# A search through crystals of space group R-3m that contain lead for a wanted density

To find the crystal among 12 crystals of space group R-3m that contain lead whose density is 9.720 g/cm³, within 0.200 g/cm³, the candidates were calculated one by one with UPET at the PET-OMAD-S level.

Since the mean atomic mass is already available for every candidate, it is given in the following table.

| candidate | mean atomic mass (u) |
|---|---|
| SrPb3 | 177 |
| Pb2HN | 107 |
| ZnPb6Se7 | 133 |
| Ca4Ag2PbBi | 99 |
| Cs2CdPbBr3Cl3 | 93 |
| Ca4Au2PbBi | 121 |
| SrPbCl4 | 73 |
| CaPb3Se2S2 | 110 |
| CdPbS2 | 96 |
| CdPbSe2 | 119 |
| Ca4Cu2PbBi | 88 |
| BaPb3Se2S2 | 123 |

Earlier results for crystals of space group R-3m that contain lead show that those with a higher mean atomic mass mostly also have a higher density, and this trend was used to guide the choice of candidates.

1. The search begins with CdPbS2, for which the calculation gives 7.067 g/cm³.
2. Since the result is too low, I chose a crystal with a higher mean atomic mass next, namely ZnPb6Se7 (133 u), and it gives 8.242 g/cm³.
3. As this is too low, a crystal with a higher mean atomic mass was needed, so SrPb3 (mean atomic mass of 177 u) came next and gave 9.620 g/cm³.

This meets the target of 9.720 g/cm³ within the tolerance, so the search ends with this crystal after three runs.